Determination of the biaxial strain in the (001) plane that sets the mean nearest-neighbour distance of SrTiO3 (cubic perovskite)

Target: a mean nearest-neighbour distance of 2.1222 Å for SrTiO3 (cubic perovskite), within 0.0010 Å. Variable: biaxial strain in the (001) plane. Method: PBEsol in VASP. The settings at which a run can be performed are 0, +1, +2 and +3 %, and no intermediate values are available.

Starting point: 0 %, with a result of 2.1093 Å. With the result too low, the search turns to the side indicated by physics: stretching a crystal usually moves its atoms apart. Accordingly, +1 % is run next and returns 2.1138 Å.

A straight line through the last two runs reaches the target at about +2.9 %. The nearest available setting is +3 %, which gives 2.1242 Å. With the target bracketed by +1 % and +3 %, the setting +2 % is tried next and gives 2.1188 Å. Final state of the search: no setting within the tolerance. The results for the neighbouring settings +2 % and +3 % enclose 2.1222 Å. Of the two, +3 % comes closest, at 2.1242 Å. The straight-line estimate for reaching the target is about +2.6 %.